Which of 8 crystals of space group P3m1 that contain carbon has a Fermi velocity of 12.161 ×10⁵ m/s, within 0.100 ×10⁵ m/s? I calculated the Fermi velocity with rev-vdW-DF2 in VASP, one candidate at a time. For each candidate, the volume per atom is already known from earlier calculations. I collect these values in the following table.

| candidate | volume per atom (Å³) |
|---|---|
| B2TeC | 12.74 |
| VGeSnC | 17.91 |
| TiMoC | 12.49 |
| TiPbSeC | 20.71 |
| VPbCO | 15.84 |
| GePbSeC | 19.98 |
| GePbTeC | 21.70 |
| GePbCS | 19.00 |

For crystals of space group P3m1 that contain carbon, earlier results indicate that a larger volume per atom mostly goes with a higher Fermi velocity, and I chose the candidates with this in mind. The first candidate is GePbCS, and its Fermi velocity comes out as 5.316 ×10⁵ m/s. Since the result is too low, the next candidate has a larger volume per atom. I chose GePbTeC (21.70 Å³), which gives 12.139 ×10⁵ m/s. This crystal meets the target of 12.161 ×10⁵ m/s, and I ended the search here.